Which of 9 crystals of space group R-3m that contain sulfur reaches a minimum direct gap of 1.1 eV? A deviation of up to 0.1 eV is accepted. The candidates are calculated one after the other, using rev-vdW-DF2 in Quantum ESPRESSO 7.5.

Input data: the mean nearest-neighbour distance of each candidate, from earlier calculations.

```
candidate  mean nearest-neighbour distance (Å)
BS                                        1.83
AlS                                       2.33
GaS                                       2.35
La2Te2S                                   3.10
Pb2SeS                                    3.01
Bi2Te2S                                   3.03
AlSiS                                     2.34
SnS2                                      2.59
Bi2S3                                     2.79
```

Earlier results cover crystals of space group R-3m that contain sulfur. Within this group, the minimum direct gap is mostly smaller when the mean nearest-neighbour distance is larger. This trend guides the next choice.

Run 1: Bi2S3. Result: 0.6 eV.

The result falls short. The search moves to a smaller mean nearest-neighbour distance. The candidate is SnS2, at 2.59 Å. The result is 1.0 eV.

The condition is fulfilled by this crystal. No further candidates are examined.